The task is to locate the pressure for which the band gap of YTaO4 (P-4m2) equals 2.36 eV, with a tolerance of 0.01 eV. All runs use PBEsol in Quantum ESPRESSO 7.5. Runs can be carried out at 0, 3, 6 and 12 GPa, and at no other settings.

For the first run, at 0 GPa, the value obtained is 2.40 eV. Because the opening run at the extreme end of the range already produced a value above the target, the search could move in one direction only. At 3 GPa the result was 2.38 eV. The last two runs, joined by a straight line, point to roughly 6.0 GPa. Since 6 GPa is the nearest setting available, it is calculated next and gives 2.36 eV. The result is close enough to the target value of 2.36 eV, so the search ends after three runs.